At which biaxial strain in the (0001) plane does In2SeS (P-6m2) reach a band gap of 1.72 eV, within 0.04 eV? This is determined by calculations with PBE0@PBE in GPAW. Input structures: relaxed with r2SCAN+D3(BJ). Calculations are available only at -2, -1, 0, +1 and +2 %.

At 0 %, the first calculation yields 1.93 eV. The result is too high. A second point at +2 % is needed to establish the direction. It gives 1.53 eV.

The last two runs, joined by a straight line, give an estimate of +1.1 %. At +1 %, the nearest setting available, the result is 1.74 eV. That lies within the tolerance, so no further runs are made.

The runs described above are listed below in the order in which they were made.

```
strain (%)  band gap (eV)
0                    1.93
2                    1.53
1                    1.74
```